The aim here is to find the pressure at which AlAs (zinc blende) attains a volume per atom of 20.67 Å³, to within 0.08 Å³. The answer comes from calculations with GFN1-xTB, run in tblite. Calculations are available only at the following settings: 0, 2, 4 and 6 GPa.

At 0 GPa, the starting point, the calculation returns 21.70 Å³. It is well established that pressure lowers the volume per atom. As the current result was too high, the setting 4 GPa was the sensible next choice, and it returned 20.62 Å³. This meets the target within the tolerance, and two runs were needed in all. If the value is interpolated between runs, 20.67 Å³ itself corresponds to roughly 3.81 GPa.